## Worked exercise: finding the biaxial strain in its plane that gives HfTe2 (single layer) a chosen mean nearest-neighbour distance

Exercise: find the biaxial strain in its plane for which the mean nearest-neighbour distance of HfTe2 (single layer) equals 2.919 Å to within 0.001 Å. We use PET-OMat-S, as implemented in UPET. The allowed settings are 0, +1, +2 and +3 %, and no others.

Start with a run at 0 %. This gives 2.898 Å. We have a value that is too low. It is known that stretching a crystal usually moves its atoms apart. That points the search toward +2 %. With +2 % we obtain 2.912 Å. We draw a straight line through the last two results. It meets the target near +3.0 %. We run at +3 %, the closest setting, and get 2.919 Å. This lies within the tolerance, so we are done.